At what share of Se replaced by Sb does Se (P3_121) reach a lattice parameter c of 5.1868 Å, within 0.0030 Å? To find out, I run calculations with PBE+D3(BJ) in VASP. For reference, the settings that can be run are 0, 3.7, 5.56 and 11.11 %. Values in between cannot be computed directly.

Starting at 0 %, the calculation gives 5.1354 Å.
Only one direction is open now. The first run used the setting at the edge of the range and fell short, so the next run uses 3.7 %. Its result is 5.1426 Å.
Closer, but not there yet. I continue to 11.11 % and get 5.1876 Å.
This meets the target of 5.1868 Å within the tolerance, which ends the search.
Between the runs, an interpolation puts the exact value of 5.1868 Å at about 10.98 %.